**Crystals of space group Pmm2: screening by Debye temperature**

This entry looks for a Debye temperature of 174 K, to within 9 K, among 10 crystals of space group Pmm2, calculating one candidate at a time with PBEsol in VASP.

Mean nearest-neighbour distances for each candidate, from earlier calculations:

```
candidate,mean nearest-neighbour distance (Å)
ScCuTeS,2.44
Mg3CdTe2SeS,2.58
Zn2Cd4Te5Se,2.69
Al8As7P,2.44
CoCu3,2.45
Mg2Cd4Te5Se,2.76
Al3Ir,2.65
Ga4BiSb3,2.66
AlIn5As6,2.58
AlGaIn2Sb4,2.71
```

Within crystals of space group Pmm2, earlier results mostly pair a larger mean nearest-neighbour distance with a lower Debye temperature. The selection follows this.

Al8As7P is calculated first and gives 395 K.

Above target, so the next pick is Mg2Cd4Te5Se, whose mean nearest-neighbour distance, 2.76 Å, is larger. Result: 169 K.

That matches the target within tolerance, and the search ends with this crystal.